Which strain along [001] under uniaxial stress gives Ta2NbW2C5 (C2/m) the uniaxial stress we want?

Using PBEsol in GPAW, we search for the strain along [001] under uniaxial stress at which the uniaxial stress of Ta2NbW2C5 (C2/m) equals -2.837 GPa within 0.600 GPa. In this exercise, calculations are limited to -1.5, -0.75, +0.75 and +1.5 %.

The calculation at +1.5 % comes out at 6.198 GPa. At this point the result is too high, and more stretching needs more tensile stress. The search therefore continues with -0.75 %, which yields -3.173 GPa. This is within the tolerance, so the search ends here. By interpolation, the setting for exactly -2.837 GPa is about -0.669 %.